**Screening crystals that contain arsenic for a given minimum direct gap**

Among 13 crystals that contain arsenic, one with a minimum direct gap of 0.49 eV, within 0.07 eV, is sought. Candidates are calculated one at a time with HSEsol in the unnamed code. Before these calculations, all structures had been relaxed with r2SCAN. The table gives the mean atomic mass, already known, for every candidate.

\begin{tabular}{lr}
\hline
candidate & mean atomic mass (u) \\
\hline
Al2SbAs (Pmm2) & 62.7 \\
Al3GaAsP3 (Pmm2) & 39.8 \\
In3As2P (P3m1) & 87.5 \\
Al3InAsP3 (Pmm2) & 45.5 \\
Al3BAsP3 (Pmm2) & 32.4 \\
CaAgAs (P6\_3/mmc) & 74.3 \\
LaMnAsO (P4/nmm) & 71.2 \\
In2AsP (P3m1) & 83.9 \\
Ga2BSbAs2 (P3m1) & 70.3 \\
Ga2SbAs (Pmm2) & 84.0 \\
BaAgAs (P6\_3/mmc) & 106.7 \\
AlGaIn4As6 (Cm) & 83.8 \\
CdGeAs2 (I-42d) & 83.7 \\
\hline
\end{tabular}

Earlier results for crystals that contain arsenic show that those with a higher mean atomic mass mostly have a smaller minimum direct gap, and this guides the choice.

1. Calculated first, Al3GaAsP3 gives a minimum direct gap of 2.13 eV.
2. That lies above the target. Choosing a higher mean atomic mass leads to In3As2P, at 87.5 u, which gives 0.50 eV.

This crystal meets the target within the tolerance, which ends the search.